# Finding the pressure that gives NaH (rock salt) a target minimum direct gap

We want the minimum direct gap of NaH (rock salt) to come to 4.875 eV, give or take 0.030 eV, and we look for the pressure that does this. Each run is a PBEsol calculation in VASP. Our choice is restricted to 0, 3, 6 and 12 GPa, because these are the only settings at which a run can be done.

We begin with 3 GPa, which gives 4.725 eV. The value is below the target, but one run does not show the direction. So we try 0 GPa, which gives 4.514 eV. A straight line through the last two runs reaches the target at about 5.1 GPa. The nearest setting available is 6 GPa, and it gives 4.881 eV. This matches the target of 4.875 eV within the tolerance, so the search stops after three runs.